### Tuning the band gap of Na2BiSbO6 (R3) by biaxial strain in the (0001) plane

I now ask what biaxial strain in the (0001) plane brings the band gap of Na2BiSbO6 (R3) to 1.657 eV, allowing a tolerance of 0.010 eV. To find out, I carried out a series of PBE calculations in VASP. Calculations are available only at the following settings: -1, -0.5, 0, +0.5 and +1 %.

The first run, at −0.5 %, gives 1.583 eV.

The result falls short of the target. To learn which way to proceed, I ran a second calculation at 0 %, with the result 1.514 eV.

A linear estimate from the last two results places the target near −1.04 %. I therefore ran at −1 %, the closest setting available, which gives 1.650 eV.

The result falls within the tolerance, and three runs were enough to reach it.